Tuning the lattice parameter b of Sr3ZrHfTiO9 (Amm2) through the pressure

This search looks for the pressure that gives Sr3ZrHfTiO9 (Amm2) a lattice parameter b of 5.600 Å, within 0.009 Å. Each run is a calculation with PET-OMAD-S in UPET 0.3.1. The calculations could be run only at 0, 5, 10 and 20 GPa.

The search begins at 0 GPa, which gives 5.707 Å. The value stands too high at this point. Because pressure usually shortens the lattice parameters, the right move is clear. The search goes to 10 GPa. There it finds 5.602 Å. It lies within the tolerance of the target. No further run is needed.